Goal: a mean nearest-neighbour distance of 1.8958 Å (within 0.0010 Å) for Sc2AlGaO6 (Cm), reached by changing the pressure. Calculations were done with PBE in VASP. Only the settings 0, 2.5, 5 and 7.5 GPa were available for the runs.

A first run was made at 0 GPa and gave 1.9128 Å.

Because pressure usually brings the atoms closer together and the last result was too high, the next setting followed directly: 5 GPa. Its run gave 1.8981 Å.

The change was in the right direction and not large enough, so the next run went further, to 7.5 GPa, giving 1.8915 Å.

Results for 5 GPa and 7.5 GPa, two neighbouring settings, enclosed the target of 1.8958 Å. Both lay outside the tolerance, so the search stopped without a match. Of the two, 5 GPa was closer with 1.8981 Å, and a linear estimate put the target at about 5.9 GPa.

The table below lists every run in the order it was carried out.

\begin{tabular}{lr}
\hline
pressure (GPa) & mean nearest-neighbour distance (Å) \\
\hline
0 & 1.9128 \\
5 & 1.8981 \\
7.5 & 1.8915 \\
\hline
\end{tabular}